**Which strain along [0001] under uniaxial stress gives Sc2AlBiO6 (R3) the wanted minimum direct gap**

We searched for the strain along [0001] under uniaxial stress that gave Sc2AlBiO6 (R3) a minimum direct gap of 2.983 eV, within 0.010 eV. The calculations used r2SCAN in VASP 6.6.1. The crystal structures had been relaxed with PBEsol before these calculations. Runs were possible only at -2, -1, 0, +1 and +2 %.

A first run at 0 % came out at 2.932 eV.
This was too low. With one run only, the direction was unknown. A run at +1 % gave 2.984 eV.
The target was 2.983 eV, and this result fell within the tolerance. The search ended.
The runs, interpolated, put exactly 2.983 eV at about +0.98 %.